We search 11 crystals of space group F-43m for a volume per atom of 11.872 Å³, allowing a deviation of 0.400 Å³. The calculations, one candidate at a time, use PBE in VASP.

For each candidate we already know the mean atomic mass, as listed below.

| candidate | mean atomic mass (u) |
|---|---|
| Zr5SnN8 | 49.06 |
| Li2AgPb | 82.24 |
| LaTiAlSnO6 | 42.85 |
| CaZrHfPbO6 | 61.30 |
| TiSiO4 | 23.32 |
| TiCrCo4 | 55.93 |
| MgIn4CdSe8 | 87.70 |
| CdFe5O8 | 37.12 |
| Li2InTl | 83.27 |
| BaCaYSbO6 | 48.41 |
| LuZnAlPd | 93.44 |

We can guide the search with a trend seen in earlier results for crystals of space group F-43m: where the mean atomic mass is higher, the volume per atom is mostly larger as well. The first candidate is CdFe5O8, and the calculation gives 11.463 Å³. That falls short of the target, so we move to LaTiAlSnO6, which has a higher mean atomic mass of 42.85 u. The calculation gives 11.650 Å³. This crystal is therefore the one we were looking for, and the search ends here.